# Adjustment of biaxial strain in the (001) plane to meet a mean nearest-neighbour distance specification for Cu3Ag3Sn2 (P4mm)

Question: at which biaxial strain in the (001) plane does the mean nearest-neighbour distance of Cu3Ag3Sn2 (P4mm) reach 2.771 Å, within 0.001 Å? Calculations with MACE-MPA-0 in MACE 0.3.16 are used to answer it. Runs are available only at -4.5, -3, -1.5 and 0 %.

The first run, at 0 %, gives 2.779 Å. The value so far is too high. Since stretching a crystal usually moves its atoms apart, the next run moves to −1.5 %, which gives 2.771 Å. Since this is within tolerance, the search ends after two runs.